The question was at which biaxial strain in the (0001) plane GeSnTe2 (R-3m) would have a mean nearest-neighbour distance of 3.018 Å, to within 0.002 Å. Calculations with LDA in CP2K 2026.2 were used to answer it. For this question, the available settings were -0.8, 0, +0.8 and +1.6 %, and each run used one of these values.

At +0.8 %, the first calculation gave 3.012 Å.

At this point the value was too low. From physics, stretching a crystal usually moves its atoms apart. Following this, +1.6 % was run next and gave 3.022 Å.

The results for +0.8 % and +1.6 %, two neighbouring settings, bracketed 3.018 Å, but neither was close enough. The search therefore ended without a match. +1.6 % was the closest, giving 3.022 Å, and a straight line between the two points crossed the target near +1.28 %.